**The share of O replaced by S at which Li2O (antifluorite) reaches a target electronic permittivity**

Which share of O replaced by S yields an electronic permittivity of 3.0 (within 0.1) for Li2O (antifluorite)? We answer with PBE calculations in VASP. The set of possible settings consists of 0, 25, 50, 75 and 100 % and nothing in between.

A first run at 50 % returns 3.6. The value is too high. A single run cannot show the direction, so a second run at 100 % follows and gives 3.9. The last step went the wrong way, so we try 0 %, on the other side. It gives 2.9. That is close enough to the target 3.0, and the search ends. It takes three runs in total. Interpolation between the runs puts exactly 3.0 at about 7.1 %.